Adjustment of the pressure to reach a chosen mean nearest-neighbour distance for K2TiMoO6 (P4/mmm)

For K2TiMoO6 (P4/mmm), we look for the pressure giving a mean nearest-neighbour distance of 2.10 Å, accepting results within 0.01 Å. The calculations use PBE in SIESTA. Runs are possible at 0, 5, 10, 15 and 20 GPa and at no other setting.

Starting at 5 GPa gives a value of 2.08 Å. At this point the result is too low. It is known that pressure usually brings the atoms closer together, so the search moves to 0 GPa, obtaining 2.10 Å. This lies within the tolerance, so the search ends.